The band gap of Pb2SeS (P4/mmm) as a function of share of Pb replaced by Cd, with a search for a target value

Using r2SCAN+rVV10 in VASP, I searched for the share of Pb replaced by Cd that gives Pb2SeS (P4/mmm) a band gap of 0.512 eV, within 0.030 eV. I used structures that had been relaxed beforehand with r2SCAN. My calculations cover 0, 25, 50 and 75 % and nothing else.

I start at 75 %, which gives 0.000 eV. The first run uses the setting at one end of the range and gives a value that is too low. Only settings on one side remain, so 25 % comes next. It gives 0.314 eV. I move further in the same direction to 0 %, since the last step was not enough. This gives 0.522 eV. This result is within the tolerance, which ends the search after three runs. Exactly 0.512 eV would correspond to about 1.2 %, interpolated between the runs.

The table below lists all runs described above, in the order I made them.

| share replaced (%) | band gap (eV) |
|---|---|
| 75 | 0.000 |
| 25 | 0.314 |
| 0 | 0.522 |